Aim: find which of 10 crystals of space group Cm has a minimum direct gap of 0.58 eV, within 0.10 eV. The minimum direct gap is calculated with SCAN in VASP 6.6.1, one candidate at a time. The crystal structures were relaxed beforehand with PBEsol, a different method.

Each candidate's mean atomic mass is already available:

```json
[
  {"candidate": "AlBiO3", "mean atomic mass (u)": 56.79},
  {"candidate": "Y2VInO7", "mean atomic mass (u)": 41.42},
  {"candidate": "ZnCd4SeS4", "mean atomic mass (u)": 72.22},
  {"candidate": "Al2GaInN4", "mean atomic mass (u)": 36.82},
  {"candidate": "Y2VAlO7", "mean atomic mass (u)": 33.43},
  {"candidate": "Al2GaIn2As5", "mean atomic mass (u)": 72.79},
  {"candidate": "CaInTlN2", "mean atomic mass (u)": 77.46},
  {"candidate": "InB2PN2", "mean atomic mass (u)": 32.57},
  {"candidate": "AlGa3In2N6", "mean atomic mass (u)": 45.82},
  {"candidate": "Y2VGaO7", "mean atomic mass (u)": 37.32}
]
```

Among crystals of space group Cm, a higher mean atomic mass mostly goes with a smaller minimum direct gap, according to earlier results. We use this to choose the next candidate.

The search starts with Al2GaIn2As5. Result: 0.93 eV. Too high. So the next candidate has a higher mean atomic mass. This is CaInTlN2, at 77.46 u. Result: 0.63 eV. The result is within the tolerance. This crystal is the answer. The search took two runs.